Among 8 crystals that contain tellurium, we look for one whose maximum instantaneous d-shell moment equals 3.437 μB within 0.080 μB. w2dynamics calculates the maximum instantaneous d-shell moment at the PBEsol+DMFT level for one candidate at a time. We relax all structures with rVV10 before these calculations. The calculations assume a paramagnet at 600 K.

We already know the maximum lasting d-shell moment of each candidate from earlier calculations, listed here.

| candidate | structure | max. lasting moment of a d shell (μB) |
|---|---|---|
| ZnCoTe2 | P-4m2 | 2.821 |
| Zr2TiWTe8 | C2/m | 0.120 |
| Ti3Te5Se | R3 | 0.107 |
| VTe2 | CdI2 type | 1.230 |
| TiTe2 | R3m | 0.121 |
| Mo3Te5Se | R3 | 0.071 |
| CrTe2 | CdI2 type | 3.193 |
| VCrTe4 | P-3m1 | 3.188 |

Among crystals that contain tellurium, those with a larger maximum lasting d-shell moment mostly have a larger maximum instantaneous d-shell moment, according to earlier results. We use this to choose the next candidate.

We start with TiTe2, which gives 1.525 μB.

To raise the value, we pick a crystal with a larger maximum lasting d-shell moment, CrTe2 at 3.193 μB. It gives 3.447 μB.

This crystal satisfies the target of 3.437 μB within the tolerance, and the search closes after two runs.